Calculations with optB88-vdW in CP2K are used to find the pressure at which Sr2HfSnO6 (C2/m) has a minimum direct gap of 4.00 eV, within 0.01 eV. Calculations can be performed at 0, 1.5, 3 and 4.5 GPa only.

Starting at 0 GPa, the run returns 3.90 eV. Only settings on one side of the first run remain, since that run sat at the end of the range and fell below the target. Running 1.5 GPa gives 4.00 eV. This is within the tolerance of the target, and the search ends after two runs.